**Share of Ge replaced by Si as a means of setting the volume per atom of Ge5Sn3 (R3)**

For Ge5Sn3 (R3), we seek the share of Ge replaced by Si that yields a volume per atom of 24.97 Å³ to within 0.10 Å³, by means of r2SCAN calculations in GPAW 26.7.0. The search is restricted to the discrete settings 0, 20, 60, 80 and 100 %.

At 60 %, the first run returns 23.73 Å³.

As the result lies below the target and the direction of change is not yet known, a second calculation is carried out at 0 %. It gives 24.92 Å³.

The target is reproduced within the tolerance, and the search terminates at this point.